The task is to find, among 13 crystals of space group P2/m, one with a band gap of 1.74 eV within 0.10 eV. Each candidate is calculated in turn with G0W0@PBEsol in VASP. All structures come from an earlier relaxation with PBEsol, a different method. Each candidate's mean atomic mass is listed here:

```
candidate,mean atomic mass (u)
ScTlSeS,90
FeRuS4,48
Y2ScInN4,49
Hf2SiGeO8,49
ScAlGaInN4,39
SiGe2SnO8,35
Nb2O5,38
CaY2Te2Se2,90
MgAlSe2I,67
HfTi3O8,38
GaInAg2O4,58
ZrSi2GeO8,29
ScAlIn2N4,45
```

Among crystals of space group P2/m, a higher mean atomic mass has mostly gone with a smaller band gap in earlier results, so the search uses this as a guide.

For Y2ScInN4, the first candidate, the calculation gives 1.53 eV. Below the target: a lower mean atomic mass is needed, and ScAlIn2N4, at 45 u, gives 1.70 eV. Here the crystal meets the target of 1.74 eV, and no further candidates need checking.